### Finding the biaxial strain in its plane at which ReMoS4 (single layer) reaches a target film height

We determine at what biaxial strain in its plane the film height of ReMoS4 (single layer) comes to 3.174 Å within a tolerance of 0.007 Å. The calculations are carried out with PBE in VASP. The setup permits computations at -1.6, -0.8, 0, +0.8 and +1.6 %, and no further settings are included in the series.

The search opens with a run at 0 %, which gives 3.266 Å. The first value is above the target, and to learn which direction to take, we perform a second run at −0.8 %, where the result is 3.298 Å.

The linear estimate from the last two runs places the target at roughly +2.30 %, so the next run is made at +1.6 %, the nearest setting available. It gives 3.177 Å. The result therefore agrees with the target of 3.174 Å within the tolerance, and no further runs are needed.

The complete sequence of runs, from the first to the last, is given in the following table.

| strain (%) | height (Å) |
|---|---|
| 0 | 3.266 |
| −0.8 | 3.298 |
| 1.6 | 3.177 |